Target: a film height of 3.639 Å for WMoTe2S2 (single layer), within 0.005 Å. Setting varied: biaxial strain in its plane. Method: r2SCAN in VASP. Values are available at 0, +1, +2 and +3 %. Other settings have no entries.

At 0 %, the first run gives 3.671 Å. The first result, from an end setting, was too high. Settings on one side are all that is left. We try +2 % next. The result is 3.602 Å. A linear estimate from the last two runs gives about +0.9 %. We run at the nearest setting, +1 %, and get 3.636 Å. This is close enough to 3.639 Å. The search is complete.

The following table gives every run in order.

| strain (%) | height (Å) |
|---|---|
| 0 | 3.671 |
| 2 | 3.602 |
| 1 | 3.636 |